The mean nearest-neighbour distance of InAs (zinc blende) is to be brought to 2.4725 Å, within 0.0100 Å, by choosing the share of In replaced by Ga. Each run is an r2SCAN+D4 calculation in the unnamed code. We may carry out runs at 0, 25, 50, 75 and 100 % and at no intermediate or additional settings.

Starting at 25 %, the calculation gives 2.5341 Å. The result is too high. To find the direction a second run is needed: at 75 % it gives 2.4778 Å. The result agrees with the target of 2.4725 Å within the tolerance, so no further runs are needed.